AlIn3Cd2O8 (R-3m): the biaxial strain in the (0001) plane that gives a density of 6.08 g/cm³ within 0.01 g/cm³ is sought. Each run uses PBE in VASP. The available settings are 0, +1.2, +2.4 and +3.6 %, and no others can be run.

Starting at 0 %: 6.35 g/cm³. Current result: too high. Because stretching a crystal usually lowers its density, +1.2 % is the setting to try next. The run gives 6.26 g/cm³. Drawing a line through the last two results gives about +3.6 %. At +3.6 % the result is 6.08 g/cm³. The target is met within tolerance after three runs. No further runs.